Using PET-OMAD-S in UPET 0.3.1, we go through 11 crystals that contain germanium one by one, looking for a Grüneisen parameter of 1.481 within 0.060.

We already have the formation energy for all candidates from earlier calculations. Here they are:

```
candidate         structure  formation energy (eV/atom)
Hf2Ge                I4/mcm                       −0.72
Ge2SnPb               P-4m2                        0.16
TiPtGe         half-Heusler                       −0.90
SrAlGeH                P3m1                       −0.54
ZnGeN2                 R-3m                        0.04
MgGeP2                I-42d                       −0.29
Si2GeSn               P-4m2                        0.10
Ba3Al3Si2GeH3            R3                       −0.50
Hf3Ge                 Pm-3n                       −0.30
ZnGeAs2               I-42d                       −0.13
Si7Ge                   R3m                        0.00
```

In earlier results for crystals that contain germanium, the ones whose formation energy is higher mostly have a Grüneisen parameter that is smaller, so the formation energy is a useful guide here.

We start with Ge2SnPb, which gives a Grüneisen parameter of 0.326. That is too low, so a crystal with a lower formation energy is next: Ba3Al3Si2GeH3, whose formation energy is −0.50 eV/atom. It gives 1.255. A straight line through the last two results puts the target at a formation energy of about −0.66 eV/atom. Of the candidates left, Hf2Ge comes nearest (−0.72 eV/atom), and it gives 1.870. Following a straight line through the two latest results, we aim for a formation energy of about −0.58 eV/atom. That points to SrAlGeH (−0.54 eV/atom), which gives 1.466. With that, the crystal we were after is found, after four runs.